## Volume per atom as a control parameter for the pressure of Te (fcc)

The aim here is to find the volume per atom at which the pressure of Te (fcc) equals −3.2 GPa to within 0.4 GPa. The calculations use RPBE as implemented in VASP 6.6.1. Calculations are available only at 25.577, 26.739, 29.064, 31.389 and 32.552 Å³.

Beginning at 26.739 Å³, the calculation returns 4.6 GPa. So far the value is too high. It is known that a smaller volume means a higher pressure. The next run accordingly used 29.064 Å³ and obtained −0.2 GPa. A straight line through the previous two results crosses the target at about 30.5 Å³. Taking the nearest available setting, 31.389 Å³, yields −3.1 GPa. The run at 31.389 Å³ gives −3.1 GPa, which meets the target of −3.2 GPa. The search took three runs.